Which biaxial strain in the (001) plane gives ZrHfTiGeO8 (I-4) a minimum direct gap of 3.608 eV within 0.020 eV? Calculations with r2SCAN in VASP answer this. Runs are restricted to 0, +0.8, +1.6 and +2.4 %, with no intermediate settings possible.

At +1.6 %, the first calculation yields 3.712 eV.

The value is above the target. To see the direction of change, the next run is at +0.8 %, which gives 3.832 eV.

The last two runs, joined by a straight line, point to about +2.29 %. At +2.4 %, the nearest setting available, the result is 3.597 eV.

The run at +2.4 % gives 3.597 eV, which is close enough to 3.608 eV. In total, three runs were needed.